For B3AsPN (Cm), I want to know at which pressure the density equals 4.05 g/cm³ to within 0.01 g/cm³. I run VASP with r2SCAN at a series of settings to find out. Runs are possible only at 0, 2.5, 5 and 10 GPa, so the answer has to come from these settings.

I started at 10 GPa, which gives 4.25 g/cm³. The value so far was too high. Since pressure raises the density, I moved to 2.5 GPa, on the side this points to, and obtained 4.10 g/cm³. A straight line through the last two runs reaches the target at about 0.0 GPa. The nearest available setting is 0 GPa, which gives 4.05 g/cm³. This meets the target within the tolerance, so I concluded the search after three runs.

The following table gathers the runs discussed above, listed in the sequence in which I performed them.

```
pressure (GPa),density (g/cm³)
10,4.25
2.5,4.10
0,4.05
```